At which biaxial strain in the (0001) plane does the volume per atom of MnCoGe (P6_3/mmc) reach 12.44 Å³, within 0.02 Å³? SevenNet-l3i5 calculations in SevenNet answer this. The answer is limited to the computed settings, which are 0, +0.8, +1.6 and +2.4 %.

The first run, at 0 %, gives 12.30 Å³.

So far the value is too low. It is known that stretching a crystal usually gives it more volume. Accordingly +0.8 % is tried next and yields 12.44 Å³.

This is within the tolerance of the target, and the search ends after two runs.